## Searching crystals of space group R-3m for a given density

Problem: find a crystal among 14 crystals of space group R-3m with a density of 7.1 g/cm³, within 0.2 g/cm³. Method: calculate the density with vdW-DF-C09 in SIESTA, candidate by candidate.

The mean atomic mass of every candidate is already known and is listed below.

| candidate | mean atomic mass (u) |
|---|---|
| MgGeN2 | 31 |
| ScCl | 40 |
| Ga2Te3 | 104 |
| Ti5Al2C3 | 33 |
| Ga2Se3 | 75 |
| MgHgO2 | 64 |
| LiLaBr4 | 78 |
| In2Pd3 | 110 |
| GaAgO2 | 52 |
| In | 115 |
| CsYSe2 | 95 |
| Zr5C2N3 | 52 |
| Bi2Se3 | 131 |
| ZnCl2 | 45 |

For crystals of space group R-3m, earlier results show that mean atomic mass and density mostly rise together: a higher mean atomic mass usually means a higher density. The choice follows from this. For the first candidate, Ga2Te3, the calculation gives 6.5 g/cm³. This is too low, so the next candidate should have a higher mean atomic mass: In, with 115 u. It gives 7.2 g/cm³. Since this result lies within the tolerance, this crystal is the one sought.